We want the strain along [100] under uniaxial stress at which Sc4N3F3 (C2) has an effective hole mass of 2.5 mₑ, to within 0.1 mₑ. To find it we run PBE in SIESTA at several settings. The crystal structures were relaxed beforehand with PBEsol, not with the method used for these values. Calculations can be done at -2, -1, 0, +1 and +2 %, and at no other setting.

Starting point: -2 %, which gives 3.0 mₑ.

Because the first run already used an extreme setting and its value was too high, the search can only move in one direction. We tried 0 % next, which gives 2.5 mₑ.

The result lies within the tolerance, and we stop the search at this point.